Finding the strain along [010] under uniaxial stress that gives TaMoN2 (Imm2) the wanted uniaxial stress

I need the strain along [010] under uniaxial stress at which TaMoN2 (Imm2) has a uniaxial stress of 17.5 GPa, with a tolerance of 2.0 GPa. To find it I ran PBEsol calculations in VASP 6.6.1 at several settings. The settings open to me are -2.4, -1.2, +1.2 and +2.4 %. Nothing in between can be run.

My first setting was -2.4 %, which gives -17.5 GPa. The value so far is too low. Since more stretching needs more tensile stress, I moved to -1.2 %, which gave -8.6 GPa. A straight line through the last two runs reaches the target at about +2.3 %. The nearest available setting is +2.4 %, which gives 16.2 GPa. The result is within tolerance of the target, so no further runs are needed. Total: three runs.

I list the runs here in the sequence in which I carried them out.

| strain (%) | uniaxial stress (GPa) |
|---|---|
| -2.4 | -17.5 |
| -1.2 | -8.6 |
| 2.4 | 16.2 |